Search over share of P replaced by Sb for a set lattice parameter c in AlInAsP (P3m1)

For AlInAsP (P3m1), the share of P replaced by Sb is varied until the lattice parameter c comes within 0.020 Å of 6.721 Å. All runs use PBEsol in the unnamed code. The choice of setting is limited to 0, 33.3, 66.7 and 100 %.

The first run, at 66.7 %, gives 6.949 Å. Too high. A single run cannot show the direction, so 100 % is tried next. It gives 7.083 Å.

The next setting comes from a straight line through the last two runs, which gives about 10 %. The nearest available choice is 0 %. The run there gives 6.722 Å. That is within the allowed distance from 6.721 Å. The search is complete.